Searching crystals that contain boron for a target formation energy

The target is a formation energy of -0.773 eV/atom, within 0.050 eV/atom. The candidates are 15 crystals that contain boron. Each is calculated in turn with PBEsol in the unnamed code.

The table below lists the known mean atomic mass of each candidate.

```
candidate    structure  mean atomic mass (u)
CoW2B2            Immm                    90
SnB3              R-3m                    38
HfCoB2           I-4m2                    65
B6AsN5              Cm                    17
AlMo2B2           Cmmm                    48
Pt2B              Pnnm                   134
ScBN2             P3m1                    21
GaAg2BTeSe3         P1                    83
AlB2N3            P3m1                    15
Co4B3             C2/c                    38
In2BAs3           Imm2                    78
InBSb2            P3m1                    92
Ga2InB2Sb5         R3m                    88
Ni2B            I4/mcm                    43
Al2InBN4            Cm                    29
```

The choice rests on earlier results for crystals that contain boron. There, a higher mean atomic mass mostly comes with a higher formation energy.

The first calculation is for GaAg2BTeSe3. It yields -0.174 eV/atom.

Too high. The next candidate needs a lower mean atomic mass. We take SnB3, at 38 u. The result is 0.529 eV/atom.

The value for SnB3 moved further from the target. The tendency with mean atomic mass does not hold here. The search proceeds. Since the value is too high, the next candidate should have a lower mean atomic mass. We take AlB2N3, with 15 u, which gives -1.030 eV/atom.

This is too low. So a crystal with a higher mean atomic mass comes next. That is Al2InBN4, with a mean atomic mass of 29 u. It gives -0.741 eV/atom.

That is the crystal we wanted. The search took four runs.